Using SevenNet 0.13.0 with SevenNet-0, we search for the strain along [1-100] under uniaxial stress at which the uniaxial stress of Al2CuIr (P6_3mc) equals 1.0 GPa within 0.2 GPa. Calculations can only be run at the following settings: -2.4, -1.2, +1.2 and +2.4 %.

At −2.4 %, the first calculation gives −2.5 GPa. The value so far is too low. Since more stretching needs more tensile stress, the next setting should be −1.2 %, which gives −1.1 GPa. A linear estimate from the last two runs puts the target at about +0.6 %. The nearest setting we can use is +1.2 %, giving 1.1 GPa. The target of 1.0 GPa is met within the tolerance, and the search ends here.

The table below lists every run described above, in the order in which they were carried out.

| strain (%) | uniaxial stress (GPa) |
|---|---|
| −2.4 | −2.5 |
| −1.2 | −1.1 |
| 1.2 | 1.1 |